Identifying a crystal with a target density among crystals that contain nickel

The task was to identify which of 14 crystals that contain nickel has a density of 9.8 g/cm³ within 0.3 g/cm³. The density was computed successively for individual candidates with r2SCAN in GPAW.

The known values of the mean atomic mass for the candidates are given in the following table.

```
candidate                  mean atomic mass (u)
In6NiCu2Ag3Au3 (R3)                       119.3
Co2NiPtSi4 (Pm)                            60.5
AlNiAgPt (Pmmm)                            97.2
NiPtGe (Pmn2_1)                           108.8
CoNiGe2 (Pmn2_1)                           65.7
NiIr2 (CdI2 type)                         147.7
Fe3Co2Ni (P4/mmm)                          57.3
NbNiSi2Ge2 (C2)                            58.8
CsNiI3 (P6_3/mmc)                         114.5
NiSb (P6_3/mmc)                            90.2
NiPtRu2Si4 (Pm)                            71.0
Ni2Si (P6_3/mmc)                           48.5
RbNiF3 (cubic perovskite)                  40.2
LuNiSb (half-Heusler)                     118.5
```

Earlier results establish a tendency within crystals that contain nickel: those with a higher mean atomic mass mostly have a higher density. The candidates were chosen with this in mind.

For In6NiCu2Ag3Au3, the first candidate, the calculation yields 10.2 g/cm³. Since the result is too high, CsNiI3, whose mean atomic mass is lower at 114.5 u, was calculated next, giving 4.9 g/cm³. Since the result is too low, LuNiSb, whose mean atomic mass is higher at 118.5 u, was calculated next, giving 9.8 g/cm³. As this value matches the target within the tolerance, the search ends with this crystal, after three runs in total.